We look for the share of Hf replaced by Zr at which the volume per atom of HfInN2 (P4/nmm) equals 12.39 Å³, allowing a tolerance of 0.01 Å³. The answer comes from calculations with r2SCAN in the unnamed code. Calculations are available only at the following settings: 0, 25, 50, 75 and 100 %.

Run one is made at 50 %. It gives 12.29 Å³. The value falls short of the target, but from one run the direction cannot be known. A second run at 25 % gives 12.24 Å³. Since the last step led away from the target, we try the other side, at 75 %, where the value is 12.35 Å³. A linear estimate from the last two results puts the target near 93 %. We run the closest available setting, 100 %, and obtain 12.40 Å³. Since this lies within the tolerance, the search is finished.